This search looked among 12 films with (001) faces that contain platinum for one with a surface energy of 1.641 J/m², within 0.050 J/m², calculating one candidate after another with EAM in LAMMPS.

Values of the mean nearest-neighbour distance from earlier calculations are given below for all candidates.

| candidate | crystal structure | film | mean nearest-neighbour distance (Å) |
|---|---|---|---|
| Pd3Pt2(001) | Immm | 13.9 Å | 2.6942 |
| AuPt3(001) | C2/c | 9.1 Å | 2.7564 |
| Ag2Pt3(001) | C2/m | 4.5 Å | 2.6986 |
| Pd2Pt(001) | I4/mmm | 5.9 Å | 2.7329 |
| Co3Ni2Pt(001) | I4_1/amd | 5.3 Å | 2.5361 |
| Pt2Mo(001) | Immm | 8.3 Å | 2.6668 |
| Pt(001) | fcc | 15.6 Å | 2.7248 |
| CoNiPt(001) | P2/m | 19.2 Å | 2.5147 |
| Fe2CoPt(001) | Cmcm | 6.1 Å | 2.4355 |
| Al2Cu2Pt(001) | C2/m | 13.4 Å | 2.5925 |
| Au8Pt(001) | I4/mmm | 8.1 Å | 2.7530 |
| Pd2Pt3(001) | C2/m | 13.1 Å | 2.7135 |

For films with (001) faces that contain platinum, a larger mean nearest-neighbour distance had mostly gone with a lower surface energy in earlier results, and this was used to decide which candidate to try.

For Pd3Pt2(001), the first candidate, the surface energy came out as 1.759 J/m². This was too high, so a crystal with a larger mean nearest-neighbour distance came next: Pt(001), whose mean nearest-neighbour distance was 2.7248 Å. It gave 1.651 J/m². Its result matched 1.641 J/m² within the tolerance, which made it the crystal looked for.